We want to find, among 10 crystals of space group C2, a crystal with a band gap of 0.894 eV, allowing 0.200 eV either way. The band gap is calculated for one candidate after another with RPBE in Quantum ESPRESSO 7.5. Before these calculations, the crystal structures had been relaxed with a different method, PBEsol.

Before starting, it helps to list what we already know: the mean atomic mass of every candidate.

```
candidate,mean atomic mass (u)
HfTiZn2Cu4Se8,77.7
In5Sb2As3,104.2
Mg2Zn3HgO6,45.1
ZrTiSi2Ge2,56.8
Si2SnO6,30.1
ZrSiGe2O8,32.7
ZrHfTi2Si4Ge4,64.0
Si2GeO6,25.0
HfTiSi2Ge2,71.3
In5As3P2,86.1
```

For crystals of space group C2, earlier results suggest that a higher mean atomic mass usually goes with a smaller band gap. This helps us decide which candidate to try.

1. First up is In5Sb2As3, for which we obtain 0.000 eV.
2. We are below the target, so we go to In5As3P2, whose mean atomic mass of 86.1 u is lower. This gives 0.148 eV.
3. To bring the value up toward the target, we try HfTiZn2Cu4Se8, with a lower mean atomic mass of 77.7 u. The result is 0.772 eV.

This lies within the tolerance, so the search ends with this crystal.